The question is which of 11 crystals that contain indium reaches a minimum direct gap of 1.703 eV within 0.200 eV. Calculations with PBEsol in GPAW 26.7.0 address one candidate at a time. Previously calculated formation energies of the candidates are as follows.

| candidate | formation energy (eV/atom) |
|---|---|
| MgZnIn4O8 (F-43m) | -1.757 |
| Y4Sc3InN8 (P2/m) | -1.648 |
| Sc2GaInS6 (P-6m2) | -1.132 |
| Y2GaInS6 (P-6m2) | -1.289 |
| GaInAg2S4 (I-42m) | -0.464 |
| InF3 (ReO3 type) | -2.482 |
| Na3InF6 (Fm-3m) | -2.559 |
| VInO4 (I4_1/a) | -2.006 |
| ScInN2 (Pmmn) | -0.923 |
| CuInS2 (P3m1) | -0.450 |
| In2Cd3GeO8 (Cm) | -1.374 |

The choice relies on earlier results for crystals that contain indium: where the formation energy is higher, the minimum direct gap is mostly smaller.

InF3 is calculated first: 4.373 eV. A candidate with a higher formation energy should bring the value down. The next one is In2Cd3GeO8, whose formation energy is -1.374 eV/atom, and it gives 0.492 eV. A straight line through the last two results puts the target at a formation energy of about -1.720 eV/atom. Nearest among those left: MgZnIn4O8 (-1.757 eV/atom), giving 1.565 eV. This crystal satisfies the search for 1.703 eV. Total: three runs.